## Finding the biaxial strain in the (001) plane that gives LaSb (rock salt) the required density

This search finds the biaxial strain in the (001) plane that brings the density of LaSb (rock salt) to 6.112 g/cm³, with a tolerance of 0.008 g/cm³. All runs were done with PET-OMat-S in UPET. Keep in mind that the calculations are available at 0, +0.5, +1 and +1.5 % and at no other settings.

At +1.5 %, the result is 6.004 g/cm³.

At this point the result is too low. It is known that stretching a crystal usually lowers its density. Following that, the next run uses +0.5 %, and the value there is 6.110 g/cm³.

That meets the target within the tolerance, which ends the search after two runs.